Using VASP with rSCAN, we calculate the density of states near the Fermi level of 9 crystals that contain strontium, one at a time, until one reaches 0.55 states/eV per atom within 0.01 states/eV per atom. Structural relaxation was done separately, with PBEsol.

The candidates and their known mean atomic mass are as follows.

| candidate | mean atomic mass (u) |
|---|---|
| SrFePt (Imma) | 113 |
| SrRuO3 (cubic perovskite) | 47 |
| Sr2Fe2S2OF2 (I4/mmm) | 45 |
| SrNi2Ge2 (I4/mmm) | 70 |
| Sr2CeWS6 (P4/mmm) | 69 |
| SrZrPt4 (F-43m) | 160 |
| SrMn2PbO6 (Fm-3m) | 50 |
| SrVO3 (cubic perovskite) | 37 |
| SrPd5 (P6/mmm) | 103 |

Since earlier results for crystals that contain strontium mostly pair a higher mean atomic mass with a higher density of states near the Fermi level, we choose candidates accordingly.

The first candidate is SrMn2PbO6, with a density of states near the Fermi level of 0.18 states/eV per atom. Since the value falls short, we try SrFePt, whose mean atomic mass is higher at 113 u. It gives 0.55 states/eV per atom. This crystal is the one we were looking for, and the search ends here after two runs.